Finding the strain along [001] under uniaxial stress at which Nb2O5 (C2/m) reaches the wanted density

We look for the strain along [001] under uniaxial stress at which Nb2O5 (C2/m) has a density of 4.516 g/cm³, within 0.005 g/cm³. All runs use PBEsol in VASP 6.6.1. The available settings are limited to -1.2, 0, +1.2 and +2.4 %.

The first run, at 0 %, gives 4.548 g/cm³.

So far the result is too high, and stretching a crystal usually lowers its density. The search therefore moves to +1.2 %, giving 4.513 g/cm³.

That lies within tolerance of the target of 4.516 g/cm³. The search ends after two runs.

An interpolation between the runs gives about +1.10 % for exactly 4.516 g/cm³.